There are 9 crystals that contain indium to choose from. We want an effective electron mass of 0.87 mₑ, with a tolerance of 0.03 mₑ. SIESTA computes one candidate at a time with LDA. A separate relaxation with PBEsol gave the crystal structures. The band gaps below are taken from earlier calculations, one per candidate.

| candidate | structure | band gap (eV) |
|---|---|---|
| Y2ScInN4 | R3m | 0.736 |
| AlInC3N6 | R3c | 2.263 |
| Ba2YInSe5 | Cmc2_1 | 1.006 |
| AlGaIn2O6 | R3 | 2.097 |
| Al2In2SbAsP2 | Pm | 0.364 |
| ScAl2GaInN5 | Cm | 2.260 |
| AlGaIn4N6 | P3m1 | 0.324 |
| InB3N4 | P-43m | 3.398 |
| AlGaInAs3 | Imm2 | 0.447 |

We limit the rule to crystals that contain indium. For these, earlier results show that a larger band gap mostly means a larger effective electron mass. The next candidate is chosen accordingly.

We start with Ba2YInSe5. The result is 0.19 mₑ. The value is too low. We choose InB3N4, whose band gap is larger, at 3.398 eV. It returns 0.86 mₑ. This crystal is the one we were looking for. The search ends.